### Which of the crystals of the CsCl type reaches a wanted shear modulus

Which of 13 crystals of the CsCl type has a shear modulus of 68.0 GPa, within 2.0 GPa? I calculate the shear modulus with PET-OMat-S in UPET, one candidate at a time. Earlier calculations provide the mean nearest-neighbour distance for each candidate, as follows.

| candidate | mean nearest-neighbour distance (Å) |
|---|---|
| LaAl | 3.29 |
| TiNi | 2.60 |
| RuGe | 2.63 |
| ScCo | 2.70 |
| YHg | 3.23 |
| SrCa | 3.95 |
| LiMg | 2.96 |
| TiZn | 2.72 |
| VMn | 2.49 |
| CuRu | 2.56 |
| CaHg | 3.29 |
| GaFe | 2.51 |
| LiZn | 2.67 |

In earlier results for crystals of the CsCl type, the shear modulus mostly falls as the mean nearest-neighbour distance rises, so a larger mean nearest-neighbour distance points to a lower shear modulus. I picked candidates on that basis. CaHg comes first, and its shear modulus is 18.4 GPa. Since the value is below the target, I choose TiNi, whose mean nearest-neighbour distance is smaller at 2.60 Å. Its result is 32.6 GPa. That is too low, so I take a crystal with a smaller mean nearest-neighbour distance next: VMn, with 2.49 Å. It gives 115.3 GPa. A linear estimate from the last two results points to a mean nearest-neighbour distance near 2.55 Å. The closest remaining candidate is CuRu, at 2.56 Å, which gives 67.6 GPa. This crystal meets the target of 68.0 GPa, which ends the search.